The question is which of 12 crystals that contain vanadium has a formation energy of −0.787 eV/atom, within 0.040 eV/atom. The formation energy is calculated with r2SCAN in the unnamed plane-wave code, one candidate at a time. The table below lists the volume per atom of every candidate, taken from earlier calculations.

| candidate | volume per atom (Å³) |
|---|---|
| V3B2 (P4/mbm) | 9.8 |
| NbV5Ni2 (P-4m2) | 13.1 |
| HfVMo2 (P2/m) | 16.3 |
| Ta2VC3 (P-3m1) | 10.4 |
| VMoSiGe3 (Cm) | 14.3 |
| Ta6VC7 (Immm) | 10.9 |
| NbV4N5 (R-3m) | 9.0 |
| VMoSi4 (Cmmm) | 13.0 |
| V2In (I4/mmm) | 15.9 |
| TaV6N7 (R-3) | 9.0 |
| VWCO (R3m) | 10.3 |
| TaVSi4 (C222) | 13.5 |

Among crystals that contain vanadium, a larger volume per atom mostly goes with a higher formation energy, according to earlier results. The search uses this trend to pick the next candidate.

First, TaV6N7 is calculated, giving a formation energy of −1.165 eV/atom. The next candidate, Ta6VC7, has a larger volume per atom of 10.9 Å³, chosen because the last result was too low. Its result is −0.705 eV/atom. A linear estimate from the last two results places the target near a volume per atom of 10.6 Å³. The closest remaining candidate is Ta2VC3 (10.4 Å³), which yields −0.664 eV/atom. With Ta2VC3, the result moved the wrong way, a sign that the volume per atom does not determine everything. The search proceeds nonetheless. A value that is too high calls for a smaller volume per atom, so V3B2, whose volume per atom is 9.8 Å³, is calculated next, giving −0.797 eV/atom. This crystal is the one sought, which ends the search after four runs.